# Finding the strain along [0001] under uniaxial stress that gives HfSiC2 (P3m1) a chosen minimum direct gap

The aim is to find the strain along [0001] under uniaxial stress at which the minimum direct gap of HfSiC2 (P3m1) reaches 1.775 eV, within 0.020 eV. Calculations with r2SCAN in VASP 6.6.1 answer this. Runs could be carried out at -2, -1, 0, +1 and +2 % and at no other setting.

Starting at 0 %, the calculation returns 1.653 eV. The value falls short of the target. A second setting, +1 %, is tried to see how the result responds. It gives 1.531 eV. A linear estimate from the last two results points to about -1.0 %. The run at -1 %, the closest available setting, gives 1.782 eV. This value is within the tolerance. The search ends after three runs.